The aim was to find the pressure at which the lattice parameter a of H3C4S2NO (P-1) reached 4.76 Å within 0.01 Å. This was determined from SevenNet-l3i5+D3(BJ) calculations in SevenNet. The grid of settings comprised 0, 0.5, 1 and 1.5 GPa only.

The first run, at 0 GPa, gave 4.94 Å. Because pressure usually shortens the lattice parameters, and the result up to that point was too high, 0.5 GPa was chosen next. It gave 4.85 Å. The straight line through the previous two runs crossed the target at about 1.00 GPa. At 1 GPa, the setting nearest to this, the value was 4.76 Å. With this result inside the tolerance, the search ended.

The following table summarizes every run carried out for this section, in chronological order.

```
pressure (GPa)  a (Å)
0                4.94
0.5              4.85
1                4.76
```